**Search over the share of Co replaced by Ni for a target density of CoSi2 (fluorite)**

Calculations with PBE in SIESTA are used to find the share of Co replaced by Ni at which CoSi2 (fluorite) has a density of 4.67 g/cm³, to within 0.01 g/cm³. Calculations are available for 0, 25, 50, 75 and 100 % only.

The first calculation, at 50 %, results in 4.84 g/cm³. As the result is too high and its dependence on the setting is not yet known, 100 % is tried as a second point. It yields 4.66 g/cm³. This result lies within the tolerance, so no further runs are made.